## Tuning the maximum zone-centre phonon frequency without LO shift of GaN (wurtzite) by biaxial strain in the (11-20) plane

For GaN (wurtzite), the biaxial strain in the (11-20) plane is adjusted until the maximum zone-centre phonon frequency without LO shift comes to 669.0 cm⁻¹, within 3.0 cm⁻¹. The maximum zone-centre phonon frequency without LO shift is calculated with PBE in VASP. Runs are available only at -1.2, 0, +1.2 and +2.4 %.

At 0 %, the first run gives 653.5 cm⁻¹.

The value is below the target. The direction is not yet known. A second run at +2.4 % gives 616.7 cm⁻¹.

The last two runs, joined by a straight line, point to about -1.0 %. The next run is at -1.2 %, the nearest setting. It gives 670.7 cm⁻¹.

This is within the tolerance of the target, so the search stops.